Crystals of two elements screened for a target effective electron mass

The goal is an effective electron mass of 0.312 mₑ, within 0.020 mₑ, and the candidates are 13 crystals of two elements. Calculations with PW91 in FLEUR are done for one candidate at a time. The calculations were performed on crystal structures previously relaxed with PBEsol. Previous calculations provide the minimum direct gap for all candidates, summarised here.

\begin{tabular}{lr}
\hline
candidate & minimum direct gap (eV) \\
\hline
YF3 (ReO3 type) & 7.793 \\
TiC (zinc blende) & 0.423 \\
ZnS (zinc blende) & 2.190 \\
CdTe (zinc blende) & 0.696 \\
CsBr (rock salt) & 4.503 \\
CsCl (rock salt) & 5.127 \\
BN (zinc blende) & 8.879 \\
CdS (wurtzite) & 1.186 \\
CdSe (zinc blende) & 0.557 \\
PbTe (rock salt) & 0.708 \\
BeTe (zinc blende) & 3.649 \\
RbCl (rock salt) & 5.079 \\
CuI (wurtzite) & 1.313 \\
\hline
\end{tabular}

The selection is guided by a trend seen in earlier results for crystals of two elements: a larger minimum direct gap mostly comes with a larger effective electron mass.

The first candidate is CsBr, and its effective electron mass comes out at 0.373 mₑ. Since the value is too high, the next choice is BeTe, with a smaller minimum direct gap of 3.649 eV. The result is 0.356 mₑ. A linear estimate from the last two results places the target near a minimum direct gap of 1.439 eV. The closest remaining candidate is CuI (1.313 eV), which gives 0.154 mₑ. A straight line through the last two results puts the target at a minimum direct gap of about 3.140 eV. Of the candidates left, ZnS comes nearest, at 2.190 eV, and it gives 0.176 mₑ. Summary of the search: no match was found. The minimum direct gap of the wanted crystal is expected to lie between 2.190 eV and 3.649 eV, based on the values obtained so far and the selection rule. The untried candidates all fall outside this range. The closest computed value is 0.356 mₑ, for BeTe.